Adjustment of strain along [010] under uniaxial stress to obtain a given density in ZnSiN2 (Pna2_1)

For ZnSiN2 (Pna2_1), the strain along [010] under uniaxial stress is sought at which the density equals 4.84 g/cm³, with a tolerance of 0.01 g/cm³. The values are obtained from calculations with PET-OMAD-S in UPET. Only the settings -1.5, 0, +1.5 and +3 % are accessible to calculation.

A first calculation is carried out at −1.5 % and returns 4.95 g/cm³. The result so far is too high. The relation that stretching a crystal usually lowers its density determines the side on which the search continues, and the calculation at 0 % yields 4.91 g/cm³. Drawing a straight line through the two most recent runs gives an estimate of about +2.6 %. Of the available settings, +3 % lies nearest, and the run there gives 4.84 g/cm³. This value lies within the tolerance, and the search concludes.